**Screening crystals of space group P6_3/mmc that contain sulfur by maximum zone-centre phonon frequency without LO shift**

Using PBEsol in VASP 6.6.1, we calculate the maximum zone-centre phonon frequency without LO shift of 9 crystals of space group P6_3/mmc that contain sulfur one at a time until one comes to 444.5 cm⁻¹, within 6.0 cm⁻¹.

The table below gives the bulk modulus for each candidate, as obtained in earlier calculations.

<table>
<tr><th>candidate</th><th>bulk modulus (GPa)</th></tr>
<tr><td>CsLiS</td><td>27</td></tr>
<tr><td>LiNbS2</td><td>88</td></tr>
<tr><td>KNbS2</td><td>78</td></tr>
<tr><td>NaNbS2</td><td>83</td></tr>
<tr><td>Nb2SiS</td><td>177</td></tr>
<tr><td>AlAuS2</td><td>86</td></tr>
<tr><td>GaCuS2</td><td>77</td></tr>
<tr><td>Cs2S</td><td>19</td></tr>
<tr><td>Nb2SN</td><td>170</td></tr>
</table>

Within crystals of space group P6_3/mmc that contain sulfur, earlier results show the bulk moduli and maximum zone-centre phonon frequencies without LO shift mostly rising together, with a higher bulk modulus usually meaning a higher maximum zone-centre phonon frequency without LO shift. This is what guides our choice. Starting with AlAuS2, we get 501.7 cm⁻¹. That is too high, so next comes a crystal with a lower bulk modulus: GaCuS2, whose bulk modulus is 77 GPa. It gives 460.4 cm⁻¹. The result is above the target, so we pick a crystal with a lower bulk modulus. CsLiS, at 27 GPa, gives 359.6 cm⁻¹. The results so far and the rule that guided the search indicate that the crystal we are after should have a bulk modulus between 27 GPa and 77 GPa. None of the untried candidates falls in that range, so the search ends here without a match. The closest result was that of GaCuS2, at 460.4 cm⁻¹.